### BaClF (P4/nmm): choice of pressure for a target density

For BaClF (P4/nmm), the pressure is varied until the density comes within 0.01 g/cm³ of 4.60 g/cm³. All runs use r2SCAN in VASP 6.6.1. No setting other than 0, 0.5, 1 and 2 GPa is open for a run.

The search starts at 0 GPa. The result there is 4.55 g/cm³.
The last result was too low. The choice of the next setting follows from the fact that pressure raises the density. That setting is 0.5 GPa. It yields 4.60 g/cm³.
This lies close enough to the target of 4.60 g/cm³. The search stops after two runs.